The aim here is to find which of 16 crystals that contain zinc has a mean nearest-neighbour distance of 2.8315 Å within 0.0400 Å, calculating the mean nearest-neighbour distance with PBE in VASP for one candidate at a time. Known values of the mean atomic mass for all candidates are collected in the following table.

```json
[
  {"candidate": "Na2ZnS2 (Ibam)", "mean atomic mass (u)": 35},
  {"candidate": "Ba2ZnN2 (I4/mmm)", "mean atomic mass (u)": 74},
  {"candidate": "ZnSiN2 (P3m1)", "mean atomic mass (u)": 30},
  {"candidate": "ZnAl2FeNi2 (Pm)", "mean atomic mass (u)": 49},
  {"candidate": "LiY2Zn8In (Pmmm)", "mean atomic mass (u)": 69},
  {"candidate": "ZnAl2O4 (R3m)", "mean atomic mass (u)": 26},
  {"candidate": "Na2MnZnBi2 (P-4m2)", "mean atomic mass (u)": 97},
  {"candidate": "Zn3AlPt3Pb (Amm2)", "mean atomic mass (u)": 127},
  {"candidate": "ZnFeC2O6 (R-3)", "mean atomic mass (u)": 24},
  {"candidate": "Zn2Cd2HgSe5 (P3m1)", "mean atomic mass (u)": 95},
  {"candidate": "LaZnCu (Imm2)", "mean atomic mass (u)": 89},
  {"candidate": "Zn3Ge3Sb4F4 (Imm2)", "mean atomic mass (u)": 70},
  {"candidate": "ZnInNiP (P3m1)", "mean atomic mass (u)": 67},
  {"candidate": "Zn2Co3Ni3C2 (R-3m)", "mean atomic mass (u)": 51},
  {"candidate": "Zn3Se2S (I-4m2)", "mean atomic mass (u)": 64},
  {"candidate": "Zn2PbBi (Pm)", "mean atomic mass (u)": 137}
]
```

The choice of candidates was guided by a trend seen earlier for crystals that contain zinc: where the mean atomic mass is higher, the mean nearest-neighbour distance is mostly larger as well.

1. The search begins with ZnFeC2O6, which gives a mean nearest-neighbour distance of 1.4694 Å.
2. The value is too low, which points to a crystal with a higher mean atomic mass, and Zn3AlPt3Pb, whose mean atomic mass is 127 u, yields 2.5955 Å.
3. Since the result lies below the target, the next candidate has a higher mean atomic mass. It is Zn2PbBi, at 137 u, and it gives 2.8304 Å.

This is the crystal the search was looking for, so no further candidates were examined.